The pressure at which Al5GaAs6 (Pmm2) reaches the wanted lattice parameter b

The aim was a lattice parameter b of 12.00 Å for Al5GaAs6 (Pmm2), within 0.01 Å, by adjusting the pressure. All runs were PBEsol calculations in VASP. Bear in mind that the only settings available for runs are 0, 0.5, 1 and 2 GPa.

To begin with I did a run at 0 GPa and got 12.06 Å.

Because pressure usually shortens the lattice parameters, a value that is too high tells you which side of the range to search. I therefore went to 1 GPa and got 12.00 Å.

That falls within the tolerance, so no further runs were needed.